This memo records a search for the pressure at which RbMnCuN2 (P-4m2) reaches a lattice parameter c of 6.2133 Å, give or take 0.0100 Å. All runs use PBE in Quantum ESPRESSO. The settings open to me are 0, 1.5, 3, 4.5 and 6 GPa. Nothing in between can be run.

At 0 GPa the result is 6.3858 Å.
The value so far is too high. Since pressure usually shortens the lattice parameters, I moved to 1.5 GPa, which gave 6.3209 Å.
From the last two runs, a linear estimate points to about 4.0 GPa, so I chose 4.5 GPa as the nearest available setting. It gives 6.2153 Å.
4.5 GPa meets the target with 6.2153 Å, so the search ends after three runs.

For reference, I have collected all runs in the table that follows, in the order in which they were made.

| pressure (GPa) | c (Å) |
|---|---|
| 0 | 6.3858 |
| 1.5 | 6.3209 |
| 4.5 | 6.2153 |